The question here is which of 10 crystals of 5 elements has a band gap of 4.923 eV, within 0.100 eV. The band gap is calculated for one candidate at a time with r2SCAN in VASP. The geometries entering the workflow had already been relaxed using PBE, not the method of the property calculations.

For all candidates the mean atomic mass is known in advance, as the following table shows.

| candidate | structure | mean atomic mass (u) |
|---|---|---|
| BaSrZrSnO6 | Pmm2 | 53.1 |
| KCaCO3F | P-6m2 | 22.6 |
| KNaLa2Sn4O12 | Pmm2 | 50.3 |
| BaSrMgReO6 | F-43m | 53.1 |
| ScAlGaInSe6 | Cm | 73.0 |
| Lu2TaNbSi4O16 | P-4m2 | 41.3 |
| CsTiTlAgF6 | F-43m | 60.7 |
| SrTiNbSnO6 | F-43m | 44.3 |
| Sc3ZrHf2FeTe2 | Amm2 | 99.3 |
| Ga3In3Sb4AsP | Cm | 95.5 |

Among crystals of 5 elements, earlier results show that those with a higher mean atomic mass mostly have a smaller band gap. This guides the choice of the next candidate. The first calculation, for Sc3ZrHf2FeTe2, yields 0.000 eV. The result falls short of the target, so the search moves to KCaCO3F, whose mean atomic mass of 22.6 u is lower. It gives 4.876 eV. This crystal is therefore the one the search was looking for, and the search ends after two runs.